Which of the crystals of space group Imm2 has the wanted volume per atom

Problem: which of 13 crystals of space group Imm2 has a volume per atom of 23.2 Å³, within 0.7 Å³? The volume per atom is calculated with PBE in GPAW 26.7.0, one candidate at a time.

The table gives the known mean atomic mass of the candidates:

```
candidate   mean atomic mass (u)
Al3Sb2As                   66.56
Na2Bi2SeS3                 79.89
TiAl3                      32.20
SiGe3                      61.49
B5As3N2                    30.68
YScInN3                    48.45
In3AsP2                    80.22
TiTaNbN3                   60.62
In3Sb2As                  110.48
BaHfAl2O6                  46.58
Ga3Sb2As                   87.94
Zr2HfGeO8                  46.80
Sr2ScBiO6                  52.52
```

Guide for the choice: in earlier results for crystals of space group Imm2, the volume per atom is mostly larger where the mean atomic mass is higher.

The search begins with B5As3N2, which gives 10.4 Å³. Since the value is too low, the search moves to a higher mean atomic mass. The choice is SiGe3 (61.49 u), which gives 23.0 Å³. Since this result meets the target within the tolerance, this crystal is the answer.